Aim: find the strain along [100] under uniaxial stress at which BaMoO4 (I4_1/a) has a uniaxial stress of -0.690 GPa, within 0.100 GPa. Calculations with PET-MAD-S 1.6 in UPET 0.3.1. The calculations can be done at -3, -1.5, +1.5 and +3 % and at no other settings.

First run at -3 %: -1.464 GPa. Current value: too low. Since more stretching needs more tensile stress, the next setting is +1.5 %. Result: 0.743 GPa. A linear estimate gives about -1.4 %. Run at -1.5 %, nearest possible: -0.754 GPa. The target was -0.690 GPa, and this result is within tolerance. Done.